Which of 10 sheets that contain sulfur has an energy above the bulk of 0.43 J/m², within 0.02 J/m²? I calculate the energy above the bulk with PBE+D3(BJ) in CP2K, one candidate at a time.

From earlier calculations, I already have the layer spacing for every candidate:

```
candidate	form	layer spacing (Å)
LuBiS2O	2 layers	13.8237
GeSnS4	2 layers	5.7103
GeSeS	2 layers	5.9841
SnS2	4 layers	5.7364
Bi2S3	2 layers	9.0698
Al2CuS4	2 layers	11.8568
Ga2SeS	2 layers	7.6675
Sn2SeS3	2 layers	5.7387
GeSn3S8	2 layers	5.6705
Sn3Se2S4	2 layers	5.8137
```

I chose candidates with this in mind: among sheets that contain sulfur, earlier results show that the energy above the bulk is mostly higher where the layer spacing is larger.

1. For LuBiS2O, the first candidate, I get 0.74 J/m².
2. To bring the value down, I pick Ga2SeS, with a smaller layer spacing (7.6675 Å), and get 0.33 J/m².
3. A straight line through the last two results puts the target at a layer spacing of about 9.1690 Å. Of the remaining candidates, Bi2S3 comes nearest (9.0698 Å), and it gives 0.41 J/m².

So this crystal is the one I was looking for, found after three runs.